I looked for a crystal among 9 crystals of three elements whose band gap is 0.847 eV, allowing 0.060 eV either way, using LDA in FLEUR on one candidate at a time. The crystal structures were relaxed beforehand with HSE06, not with the method used here. Below are the candidates with their known mean atomic mass.

```
candidate                  mean atomic mass (u)
CaTiO3 (I4/mcm)                           27.19
TiPtGe (half-Heusler)                    105.19
AlAuSe2 (I-42d)                           95.47
MgZnS2 (P3m1)                             38.45
CaSiO3 (cubic perovskite)                 23.23
HfPbN2 (P4/nmm)                          103.43
AlCuSe2 (I-42d)                           62.12
HfTiO4 (I-4m2)                            48.39
Mg2NiO3 (Immm)                            25.88
```

The choice is guided by earlier results for crystals of three elements, where a higher mean atomic mass has mostly come with a smaller band gap.

The first run, on Mg2NiO3, gives 1.031 eV. Too high, so I move to a higher mean atomic mass and pick CaTiO3 (27.19 u). The result is 2.256 eV. CaTiO3 did not behave as the rule of thumb predicts and moved the value away from the target. I conclude that the mean atomic mass is not everything and continue. To bring the value down I go to a higher mean atomic mass: AlCuSe2 at 62.12 u gives 0.865 eV. So this is the one, found after three runs.